**Matching a target change in volume per atom within a set of point defects in crystals that contain cadmium**

Objective: one of 12 point defects in crystals that contain cadmium with a change in volume per atom of 2.5 %, to within 0.2 %. Method: PBEsol in the unnamed code, one candidate per run. For each candidate, the distance to the site's neighbours is available from earlier calculations and is given in the table below.

```
candidate,crystal structure,defect,mean distance to neighbours (Å)
Cd2SnO4,Pbam,"Ga-doped, cell of 28 atoms",2.121
YCd2BiBr2O4,Pm,25% S,2.504
CdGeAs2,I-42d,"Bi-doped, cell of 40 atoms",2.751
InCdSbS,R3m,"Ag-doped, cell of 28 atoms",2.630
CdSe,zinc blende,"Hg-doped, cell of 32 atoms",2.654
ZnCd5Se2S4,Cm,"Cl-doped, cell of 24 atoms",2.728
CdS,rock salt,6.25% Lu,2.682
Ga2CdS4,I-4,"Cl-doped, cell of 35 atoms",2.555
ZnCdHg2Te4,I-4,"Bi-doped, cell of 32 atoms",3.024
MgZnCd2S4,Pm,6.25% Cl,2.659
Zn4Cd8Te4Se5S3,P1,12.5% Au,2.619
Mg2ZnCd2S5,Imm2,"Cl-doped, cell of 30 atoms",2.669
```

Previous results for point defects in crystals that contain cadmium establish a tendency for the change in volume per atom to be larger where the distance to the site's neighbours is larger. The search makes use of this. The first candidate, YCd2BiBr2O4 with 25% S, gives a change in volume per atom of -2.7 %. The value falls short of the target. Bi-doped ZnCdHg2Te4, whose distance to the site's neighbours is larger at 3.024 Å, is calculated next. It gives 2.5 %. As this result lies within tolerance of the target value, this crystal is the one sought.